For ZrSnSe3S (P3m1), the biaxial strain in the (0001) plane is sought at which a strain normal to the plane of −2.442 % is obtained, with a tolerance of 0.200 %. All runs were carried out with SevenNet-l3i5+D3(BJ) in SevenNet 0.13.0. Runs can be carried out at -2.4, -1.2, +1.2 and +2.4 % and at no other settings.

The search is started at −1.2 %, which yields 1.160 %. The last value was found to be too high. This points to the side of +2.4 %, because a crystal that is stretched in a plane usually gets thinner across it, and a value of −2.323 % was obtained with that setting. The result therefore agrees with the target of −2.442 % within the tolerance, so no further runs were made. In total, two runs were required.